A screen of crystals of space group Cm for a given band gap

The question here is which of the 10 crystals of space group Cm comes to a band gap of 3.812 eV, to within 0.050 eV. Calculations are done one candidate at a time, with LDA in FLEUR. Geometry relaxation was done separately with PBEsol, and the resulting structures were used as they stood. The table below gives the known mean atomic mass for every candidate.

```
candidate   mean atomic mass (u)
Y2Sc2InN5                   45.3
Sn2Sb2Se5                   97.3
ScAl2In3N6                  44.0
MgZnAu2Pt8                 170.4
Sr3CdSiGe4                  77.1
Al3GaO6                     24.7
GaInSb2                    107.0
YSc3GaN5                    36.4
YScAlGaN4                   35.8
Sn2TeS                      99.3
```

The choice was guided by earlier results for crystals of space group Cm: where the mean atomic mass is higher, the band gap is mostly smaller.

YSc3GaN5 is calculated first and gives 0.500 eV.

To bring the value up, a candidate with a lower mean atomic mass is needed. Al3GaO6, whose mean atomic mass is 24.7 u, gives 3.812 eV.

This crystal is therefore the one sought, and the search ends here.